At which share of N replaced by C does the maximum gap near the Fermi level of YScAl4N6 (Cm) reach 2.7 eV, within 0.1 eV? Calculations with PBE in VASP answer this. Runs are possible only at 0, 5.56, 8.33 and 16.67 %.

At 16.67 %, the first run gives 1.3 eV.
Run one used an end setting and came out too low. That leaves settings on one side only. Next is 5.56 %, which gives 1.7 eV.
This moved toward the target, but not far enough. The next run is at 0 %. It gives 2.6 eV.
The result is close enough to 2.7 eV. The search ends after three runs.